### Screening crystals of three elements by mean nearest-neighbour distance

Among 10 crystals of three elements, I want one whose mean nearest-neighbour distance is 2.5147 Å, within 0.0400 Å. I run PBE in Quantum ESPRESSO 7.5, one candidate after another.

The table gives the known mean atomic mass of every candidate.

| candidate | structure | mean atomic mass (u) |
|---|---|---|
| Al4Sb3P | Cm | 63.02 |
| BaPtGe | P-6m2 | 135.01 |
| NaCu7O4 | C2/m | 44.32 |
| LiInSe2 | Pna2_1 | 69.93 |
| Al6AsN5 | Cm | 25.57 |
| PdPtW6 | P4/mmm | 175.57 |
| Fe2CoNi | I4/mmm | 57.33 |
| Zn7Te6Se | R-3m | 93.02 |
| Na4H3Cl | Pm-3m | 16.30 |
| BeSO4 | I-4 | 17.51 |

I rely on a trend seen in earlier results for crystals of three elements: a higher mean atomic mass usually means a larger mean nearest-neighbour distance. Zn7Te6Se comes first. It gives 2.8331 Å. That is above the target. Next is Fe2CoNi, with a lower mean atomic mass of 57.33 u. Result: 2.4972 Å. This is the crystal I was looking for.